### Screening crystals that contain cobalt for a target volume per atom

We sought, among 15 crystals that contain cobalt, a crystal with a volume per atom of 10.757 Å³ to within 0.200 Å³. Candidates were calculated one after another with optB86b-vdW using VASP. The candidates and their previously known mean atomic mass are as follows.

```
candidate      structure  mean atomic mass (u)
CoNiSn8             C222                106.73
Co2NiSn           P4/mmm                 73.82
CoCu             WC type                 61.24
FeCoNi2             Pmm2                 58.04
CoSi2           fluorite                 38.37
AlCoCuW             P4mm                 83.33
Mn3GaCo3Sn          P4mm                 66.26
CoW2                Fmmm                142.20
CoNiPdPt            Pmmm                104.78
TiCo6Mo            P-6m2                 62.18
HfAlCoCu            Pmm2                 81.99
Nb2CoRu           P4/mmm                 86.45
AlGaCo      half-Heusler                 51.88
Mn2Co               Fmmm                 56.27
Ta2CoRu           P4/mmm                130.48
```

For crystals that contain cobalt, earlier results indicate that the volume per atom is mostly larger where the mean atomic mass is higher. The search made use of this relation.

For AlCoCuW, the first candidate, the calculation yields 12.746 Å³.

Since the result is too high, TiCo6Mo, whose mean atomic mass is lower at 62.18 u, was calculated next, giving 11.189 Å³.

Fitting a straight line to the last two points, the target corresponds to a mean atomic mass near 56.31 u. Mn2Co, at 56.27 u, is the nearest candidate left and yields 10.745 Å³.

This crystal thus satisfies the target of 10.757 Å³ within the tolerance and is the one sought.